Target: a density of 7.519 g/cm³ for Al4NiRhRu2 (R-3m), within 0.008 g/cm³, to be reached by adjusting the strain along [0001] under uniaxial stress. Runs use PW91 in VASP. Calculations are available at -3, -2, -1 and 0 % and at no other settings.

The first run, at 0 %, gives 7.426 g/cm³. Current result too low, and stretching a crystal usually lowers its density, so the search moves to -1 %. Result: 7.463 g/cm³.

The last step went the right way but not far enough, so the next run is at -2 %, further on. It gives 7.502 g/cm³. Moving further in the same direction, to -3 %, gives 7.541 g/cm³. No available setting gives 7.519 g/cm³ within the tolerance. Between the neighbours -3 % and -2 % it would be reached at about -2.4 %, judging by a straight line through their results. Closest run: -2 %, 7.502 g/cm³.